Question: at which biaxial strain in the (010) plane does the strain normal to the plane of Ba2SiO4 (Pnma) reach -0.498 %, within 0.100 %? Calculations with PET-OMAD-S in UPET 0.3.1 answer it. Only the settings -1.5, -0.75, +0.75 and +1.5 % are available for runs.

At +1.5 % the first run gives -1.085 %. -0.75 % is chosen next, because the value is too low and a crystal that is stretched in a plane usually gets thinner across it. It gives 0.606 %.

Drawing a straight line through the last two results puts the target near +0.72 %. The run at +0.75 %, the nearest setting, gives -0.555 %. This matches the target of -0.498 % within the tolerance, so the search ends after three runs.

The runs above, listed in the order in which they were carried out:

```
strain (%)	normal strain (%)
1.5	-1.085
-0.75	0.606
0.75	-0.555
```